We ask at which strain along [010] under uniaxial stress the density of HfTa2C3 (C2/m) reaches 13.866 g/cm³ within 0.020 g/cm³, and answer this with PET-OMat-S calculations in UPET 0.3.1. We compute this quantity only at -3, -1.5, 0, +1.5 and +3 %.

At +1.5 %, the calculation yields 13.652 g/cm³.

With the current value too low, we turn to −1.5 %, because stretching a crystal usually lowers its density. This run yields 13.863 g/cm³. The result meets the tolerance, and no further runs are needed.